**Progress on matching a set transverse speed of sound among crystals that contain antimony**

We have been working through 13 crystals that contain antimony to find one with a transverse speed of sound of 2.076 km/s, within 0.050 km/s, by calculating the transverse speed of sound of each candidate in turn with PET-OMat-S in UPET.

For each of the candidates, the volume per atom is available from previous calculations, as shown below.

```
candidate             volume per atom (Å³)
In4Sb2AsP (P-42m)                     32.1
Al2Ga2SbAs3 (Cmm2)                    25.2
AlGaSbP (Pmm2)                        25.2
GaSbO4 (C2/m)                         12.9
Ni2Sb2PCl (P2_1)                      18.3
NaLaSbI (P4/mmm)                      35.2
VRuSb (half-Heusler)                  18.4
GaIn2Sb3 (I-4m2)                      34.3
Al6Sb2As3P (Pm)                       25.2
Li8V2SbAsO12 (C2)                      9.4
In4SbAs2P (Cmmm)                      24.4
AlIn2Sb2N (P3m1)                      26.7
Al2Ga2Sb2AsP (Pm)                     26.1
```

Since earlier work on crystals that contain antimony found that a larger volume per atom usually accompanies a lower transverse speed of sound, the candidates were chosen with this in mind. A first calculation, for GaSbO4, yielded a transverse speed of sound of 3.011 km/s. That was higher than wanted, so the search continued with Al2Ga2SbAs3, which has a larger volume per atom at 25.2 Å³. Its result was 2.860 km/s. This is too high, so we turned next to a crystal with a larger volume per atom, namely NaLaSbI, whose volume per atom is 35.2 Å³. It gave 1.909 km/s. A linear estimate from the latest two points places the target at a volume per atom of about 33.4 Å³, and GaIn2Sb3, whose volume per atom of 34.3 Å³ is closest among those left, gave 1.903 km/s. With GaIn2Sb3, the result moved away from the target instead of toward it, a reminder that the volume per atom does not decide everything. The search continued. With the value below the target, we moved to In4Sb2AsP, whose volume per atom of 32.1 Å³ is smaller, and found 2.050 km/s. This brought the search to an end after five runs: In4Sb2AsP gives 2.050 km/s, as close to 2.076 km/s as required.